### Matching a wanted Debye temperature among crystals that contain phosphorus

Here the question is which crystal among 9 crystals that contain phosphorus reaches a Debye temperature of 272.4 K, within 10.0 K. We calculate the Debye temperature candidate by candidate with LDA in CP2K. From earlier calculations we know the volume per atom of each candidate, and these values are collected in the table that follows.

```
candidate    structure  volume per atom (Å³)
Ga4AsP3          I-42m                20.299
AlP        zinc blende                20.001
Zn2SiGeP4          I-4                18.736
In4Sb2AsP          I-4                29.754
InP           wurtzite                24.890
Ca3PCl3          Pm-3m                24.686
In2AsP           P-4m2                26.237
AlB3As2P2         Fmm2                14.249
In3AsPN           P3m1                22.288
```

Among crystals that contain phosphorus, earlier results show that the Debye temperature is mostly lower when the volume per atom is larger, which gives us a sensible order in which to test the candidates.

We begin the search with InP, obtaining a Debye temperature of 298.4 K.

Too high. A crystal with a larger volume per atom should bring us closer, so we try In2AsP with 26.237 Å³, which gives 267.5 K.

With this result the search is over, because this crystal is the one being sought.